To identify which of 9 crystals of four elements reaches an effective electron mass of 0.199 mₑ, within 0.020 mₑ, the candidates are calculated in turn with MS2 in VASP. The crystal structures had been relaxed beforehand with LDA. The minimum direct gap of each candidate is known from earlier calculations and is listed below.

| candidate | minimum direct gap (eV) |
|---|---|
| Ga3In2As3P2 (R3m) | 0.970 |
| Be2Cd2SeS3 (Pmm2) | 1.946 |
| BaHf2PbO6 (P4/mmm) | 3.858 |
| CsPbBr2Cl (P4/mmm) | 1.480 |
| Cs2CdSe2O6 (R-3m) | 4.591 |
| Sc2GaInO6 (P-3m1) | 2.588 |
| Cd2Hg2SeS3 (Pmm2) | 0.346 |
| Zn2Cd2SeS3 (Pmm2) | 1.605 |
| Mg2Cd2SeS3 (Pmm2) | 2.198 |

It is known from earlier results for crystals of four elements that the effective electron mass is mostly larger when the minimum direct gap is larger. The search is directed accordingly. As the first candidate, Sc2GaInO6 is calculated, and its effective electron mass comes out as 0.297 mₑ. Too high a value is obtained, so the search moves to a smaller minimum direct gap. For Be2Cd2SeS3, with 1.946 eV, the result is 0.241 mₑ. With a straight line through the last two results, the target is placed at a minimum direct gap of about 1.464 eV. Of the candidates left, CsPbBr2Cl is nearest, at 1.480 eV, and the result is 0.189 mₑ. With this result, the search is concluded. This crystal meets the target.